Using r2SCAN in VASP 6.6.1, we search for the pressure at which the lattice parameter c of YTaO4 (P-4m2) equals 5.3309 Å within 0.0040 Å. Only the settings 0, 2, 4 and 6 GPa are available for runs.

The first result, at 6 GPa, is 5.3042 Å.

It is known that pressure usually shortens the lattice parameters. With the value too low, the next setting is 4 GPa, and it gives 5.3295 Å.

With 5.3295 Å at 4 GPa, the target is met after two runs.